The question is which of 12 crystals of space group Cmmm that contain fluorine has a minimum direct gap of 5.427 eV, within 0.100 eV. We calculate the minimum direct gap with PBE in CP2K 2026.2, one candidate at a time.

Earlier calculations already give the mean nearest-neighbour distance for every candidate. These values are collected here.

| candidate | mean nearest-neighbour distance (Å) |
|---|---|
| CaZnF4 | 2.10 |
| NaAsF4 | 2.10 |
| Sc2BiF9 | 2.06 |
| YSc2F9 | 2.05 |
| Ca3ZnF8 | 2.17 |
| CaCdF4 | 2.26 |
| Sr2OF2 | 2.49 |
| Sc2InF9 | 2.04 |
| LuSc2F9 | 2.04 |
| CaHgF4 | 2.30 |
| MgHgF4 | 2.10 |
| LaSc2F9 | 2.07 |

Earlier results for crystals of space group Cmmm that contain fluorine show that those with a larger mean nearest-neighbour distance mostly have a smaller minimum direct gap. We use this to guide the choice of candidates.

The search begins with CaHgF4, with a minimum direct gap of 2.521 eV.

This falls short of the target. A candidate with a smaller mean nearest-neighbour distance is needed, and Sc2InF9, with a mean nearest-neighbour distance of 2.04 Å, gives 5.367 eV.

With this value inside the tolerance, the search is complete and this crystal is the answer.